The aim is to identify, among 10 crystals with the rock-salt structure, a crystal whose volume per atom is 27.8 Å³ within 0.7 Å³. Candidates are calculated sequentially with PBE+D4, using VASP 6.6.1.

The table below gives the known mean atomic mass of every candidate.

```json
[
  {"candidate": "ZrN", "mean atomic mass (u)": 53},
  {"candidate": "MnS", "mean atomic mass (u)": 43},
  {"candidate": "HgTe", "mean atomic mass (u)": 164},
  {"candidate": "PbTe", "mean atomic mass (u)": 167},
  {"candidate": "EuS", "mean atomic mass (u)": 92},
  {"candidate": "CoO", "mean atomic mass (u)": 37},
  {"candidate": "CaSe", "mean atomic mass (u)": 60},
  {"candidate": "HoSe", "mean atomic mass (u)": 122},
  {"candidate": "AlN", "mean atomic mass (u)": 20},
  {"candidate": "YAs", "mean atomic mass (u)": 82}
]
```

Within crystals with the rock-salt structure, earlier results associate a higher mean atomic mass mostly with a larger volume per atom, which guides the choice.

The search begins with CaSe, which gives 25.7 Å³. Since the value falls short of the target, the search moves to a higher mean atomic mass and takes YAs (82 u). Its result is 26.5 Å³. Joining the two latest results by a straight line gives a mean atomic mass of roughly 118 u for the target. Among those left, HoSe, with 122 u, lies nearest. Its result is 24.1 Å³. For HoSe, the result departs from the target instead of approaching it. This indicates that the mean atomic mass does not account for everything. The search continues nonetheless. With the value too low, the next choice is HgTe, whose mean atomic mass of 164 u is higher. The calculation gives 27.6 Å³. The calculation for HgTe yields 27.6 Å³ and thereby meets the target, after four runs.